At which share of Re replaced by V does the volume per atom of AlRe3 (Fm-3m) reach 13.761 Å³, within 0.020 Å³? Calculations with MS2 in GPAW 26.7.0 answer this. Runs are possible at 0, 33.3, 66.7 and 100 % and at no other setting.

The first run, at 0 %, gives 14.249 Å³. Next comes 33.3 %, which gives 14.024 Å³. It is chosen because the first run, made at the extreme setting, gave a value that was too high, so only settings on the opposite side are left to try. A linear estimate based on the last two runs gives about 72 %. Running at the nearest setting, 66.7 %, yields 13.767 Å³. The search is therefore complete after three runs, with the result within the tolerance.